The following runs, performed with PBEsol in VASP, seek the strain along [100] under uniaxial stress that brings the minimum direct gap of LaYAl2O6 (I-42m) to 3.621 eV, with a tolerance of 0.006 eV. Calculations are available only at the following settings: -1.6, -0.8, 0, +0.8 and +1.6 %.

The search begins at 0 %, where the result is 3.605 eV. As the result falls short of the target and the direction of change is not yet known, a further run follows at +1.6 %, giving 3.637 eV. From the last two runs, a linear estimate puts the target at about +0.80 %. Of the settings available, +0.8 % lies closest, and there the result is 3.620 eV. With this result inside the tolerance, the search is complete after three runs.